Among 12 crystals that contain gallium, one with a maximum zone-centre phonon frequency without LO shift of 284 cm⁻¹ to within 20 cm⁻¹ is sought. Each candidate in turn is calculated with PBE in GPAW 26.7.0. The table below lists the mean nearest-neighbour distance of each candidate, taken from calculations made earlier.

```
candidate  structure  mean nearest-neighbour distance (Å)
GaInBi2     P4_2/nmc                               3.0962
TaGa            Cmmm                               2.7794
GaSb        wurtzite                               2.6873
MnGaFePt       F-43m                               2.5932
LiGaS2          P3m1                               2.3154
CaGaSnH         P3m1                               2.1869
AlGa3         I4/mmm                               2.9513
GaIn2As3       I-4m2                               2.5957
Al2GaAsP2       Imm2                               2.4047
GaFe3          Fm-3m                               2.5030
LiGa2Pt      Heusler                               2.6785
Ga2BP3          P3m1                               2.1862
```

Among crystals that contain gallium, a larger mean nearest-neighbour distance has mostly gone together with a lower maximum zone-centre phonon frequency without LO shift in earlier results, and the choice of candidates follows this trend.

1. First, Ga2BP3 is calculated. Its maximum zone-centre phonon frequency without LO shift comes out as 708 cm⁻¹.
2. This is too high, so a crystal with a larger mean nearest-neighbour distance comes next: MnGaFePt, with a mean nearest-neighbour distance of 2.5932 Å. It gives 226 cm⁻¹.
3. The last two results, joined by a straight line, point to a mean nearest-neighbour distance of about 2.5442 Å. The next candidate is GaFe3, whose mean nearest-neighbour distance of 2.5030 Å comes closest, and it gives 274 cm⁻¹.

The result agrees with 284 cm⁻¹ within the tolerance, which identifies this crystal as the one sought.